# Minimum direct gap of LiBC (P6_3/mmc) as a function of thickness of a film with (11-20) faces

The target is a minimum direct gap of 0.77 eV for LiBC (P6_3/mmc), within 0.03 eV. The setting to vary is the thickness of a film with (11-20) faces. Each run uses PBEsol in CP2K. Relaxation of the structures was done earlier, with r2SCAN. The available settings are 4.1, 5.5, 6.9 and 8.2 Å, and no others.

We begin at 4.1 Å and get 0.58 eV. The first run sat at an end of the range. Its value was too low. So only the settings on one side are left. We try 5.5 Å next and get 0.77 eV. The result is close enough to 0.77 eV. The search ends after two runs.